For TaNbO4 (Pmn2_1), the question is which pressure yields a volume per atom of 11.61 Å³, within 0.05 Å³. The answer is sought through r2SCAN calculations performed with VASP 6.6.1. The runs were restricted to 0, 5, 10 and 20 GPa, and no other settings can be evaluated.

A first calculation is made at 0 GPa, with the result 11.83 Å³. At this stage the result is too high. It is known that pressure lowers the volume per atom. The search therefore moves to 5 GPa, where the value is 11.60 Å³. This meets the target within the tolerance. The search concludes after two runs. Interpolation between the calculated points gives about 4.78 GPa for a value of exactly 11.61 Å³.